We want to find the biaxial strain in the (111) plane at which the minimum direct gap of Be4TeO7 (F-43m) comes to 1.47 eV, to within 0.01 eV, using PBEsol calculations in Quantum ESPRESSO. The available settings are -1.5, -1, -0.5 and 0 %, and any answer must come from this list.

The first run, at 0 %, gives 1.38 eV.
The first run already used the setting at the end of the range, and its value came out too low. Only settings on one side remain, so the next run used −0.5 %, which gave 1.43 eV.
Taking a straight line through the last two runs, we expect the target near −0.90 %. The run at −1 %, the nearest setting available, gives 1.47 eV.
This lies close enough to the target value of 1.47 eV, so no further runs are needed.